The question is which biaxial strain in its plane gives ScSbTe2Se (single layer) a mean nearest-neighbour distance of 2.851 Å, to within 0.002 Å. I answered it with LDA calculations in CP2K 2026.2. Runs are only available at 0, +1, +2 and +4 %.

At 0 % the result is 2.817 Å.

Since stretching a crystal usually moves its atoms apart and the value so far is too low, +2 % is the next setting to try. It gives 2.835 Å.

Drawing a straight line through the last two results gives about +3.8 %. At +4 %, the closest setting, the result is 2.852 Å.

This is within the tolerance, and the search is done.